Locating the biaxial strain in its plane that gives InSbTeSe2 (single layer) a chosen band gap

Target: a band gap of 0.237 eV for InSbTeSe2 (single layer), within 0.005 eV. The setting varied is biaxial strain in its plane, and each run uses PBE+D3 in CP2K 2026.2. The choice of setting is confined to 0, +0.5, +1 and +2 %.

The first run, at 0 %, gives 0.215 eV. The first run used a setting at one end of the available range, and its value was too low. Only settings on one side therefore remain, and the next is +1 %, which gives 0.268 eV. From the last two runs, a linear estimate places the target at roughly +0.42 %. The run at +0.5 %, the nearest setting, yields 0.240 eV. That is close enough to 0.237 eV, and the search finishes here.

All runs described above are listed below in the order in which they were carried out.

```
strain (%)  band gap (eV)
0                   0.215
1                   0.268
0.5                 0.240
```